Shear modulus across crystals with the cubic perovskite structure: finding a match to the target

The question is which of 8 crystals with the cubic perovskite structure has a shear modulus of 126 GPa, within 2 GPa. The shear modulus is calculated for one candidate at a time with LDA in VASP 6.6.1.

Earlier calculations already give the formation energy for every candidate, as listed here:

```
candidate  formation energy (eV/atom)
NaMoS3                          -0.59
TiGeO3                          -2.36
PbTiO3                          -2.67
TiSnO3                          -2.59
SrZrO3                          -3.66
TiBiO3                          -2.38
NaMoO3                          -2.41
SrTiO3                          -3.59
```

In earlier results for crystals with the cubic perovskite structure, those with a higher formation energy have mostly had a lower shear modulus, and this guides the choice here.

1. First up is PbTiO3, with a result of 105 GPa.
2. That is too low, so the next candidate should have a formation energy that is lower: SrTiO3, with -3.59 eV/atom. It gives 125 GPa.

That does it: SrTiO3 gives 125 GPa, found in two runs.